K4CdAs2 (R-3m): dependence of the band gap on pressure

The aim is to find the pressure at which the band gap of K4CdAs2 (R-3m) equals 1.41 eV to within 0.02 eV. Calculations were performed with r2SCAN in VASP. Calculations are available only at 0, 2, 4 and 6 GPa.

The initial calculation at 0 GPa yields 0.98 eV. An end setting was used first and its value is too low. Only one side is left to search, and 2 GPa comes next, with 1.15 eV. Moving on in the same direction to 6 GPa gives 1.40 eV. This is within the tolerance, and the search ends after three runs.